Which of the crystals of space group Immm that contain nitrogen has the wanted formation energy

The task is to find a crystal with a formation energy of -1.9633 eV/atom, within 0.0100 eV/atom, among 8 crystals of space group Immm that contain nitrogen. Calculations run one by one with PBEsol in CP2K 2026.2. The table lists the mean atomic mass of all candidates, known beforehand.

```
candidate,mean atomic mass (u)
Sc3SN2,32.5
Y2TaN3O,59.5
Hf2NbN3,82.0
ZrTi2N3,38.2
ZrTi4N5,35.3
TaNb2CN2,67.8
Sc2TaN3O,47.0
La2TaN3O,73.8
```

Known trend for crystals of space group Immm that contain nitrogen: mean atomic mass and formation energy mostly rise together. The choice of candidates follows this.

First: Sc3SN2. Result: -2.0233 eV/atom. The result is below the target. ZrTi4N5 has a higher mean atomic mass (35.3 u) and is tried next. It gives -1.9587 eV/atom. This is the crystal the search was for. The search ends.